This entry tracks the search for the biaxial strain in the (110) plane that brings the volume per atom of YNi2B2C (I4/mmm) to 10.69 Å³, within 0.03 Å³, using PBE calculations in GPAW 26.7.0. Runs exist for -1.5, 0, +1.5 and +3 % and for no other settings.

Starting at 0 %, we get 10.88 Å³. The value so far is too high. Since stretching a crystal usually gives it more volume, the next setting to try is -1.5 %, which gives 10.67 Å³.

That counts as a match for the target, and the search ends here after two runs. Between the runs, an interpolated estimate for exactly 10.69 Å³ is about -1.36 %.